Search of crystals that contain tantalum for a given Debye temperature

The 9 crystals that contain tantalum are searched for a Debye temperature of 569.98 K, within 10.00 K, by calculating one candidate at a time with MACE-MPA-0 in MACE 0.3.16.

Values of volume per atom for the candidates, taken from earlier calculations:

| candidate | structure | volume per atom (Å³) |
|---|---|---|
| Ta4CBr | P4mm | 17.004 |
| ZrTaNb2N4 | P3m1 | 11.114 |
| Ta2SiC | P4/mmm | 13.666 |
| TaNbSi4 | P2 | 14.563 |
| HfTaN | Pmn2_1 | 14.425 |
| Ba2TaFeO6 | P4/mmm | 13.944 |
| NaTa2O5 | Cmmm | 12.573 |
| Ta4Co7Ge6 | Im-3m | 13.460 |
| ScTaO4 | I4_1md | 12.213 |

Among crystals that contain tantalum, those with a larger volume per atom have mostly had a lower Debye temperature in earlier results, and the choice of candidates follows this.

1. For Ta4CBr, the first candidate, the Debye temperature is 241.86 K.
2. Too low, hence a smaller volume per atom. ScTaO4, at 12.213 Å³, gives 526.22 K.
3. By a straight line through the last two results, the target lies at a volume per atom of about 11.476 Å³. ZrTaNb2N4 (11.114 Å³) is nearest and yields 626.04 K.

Search ended without a match after three runs. From the results and the search rule, the wanted crystal should have a volume per atom between 11.114 Å³ and 12.213 Å³, but no untried candidate falls in that range. Closest result: ScTaO4, at 526.22 K.